At which biaxial strain in the (001) plane does the volume per atom of ZrTi3O8 (Immm) reach 11.307 Å³, within 0.030 Å³? Calculations with PBEsol in VASP 6.6.1 answer this. Calculations are available only at the following settings: -1, 0, +1 and +2 %.

A first calculation at 0 % yields 10.938 Å³. So far the result is too low. It is known that stretching a crystal usually gives it more volume. The search therefore continues with +2 % and obtains 11.303 Å³. With this value inside the tolerance, no further runs are needed.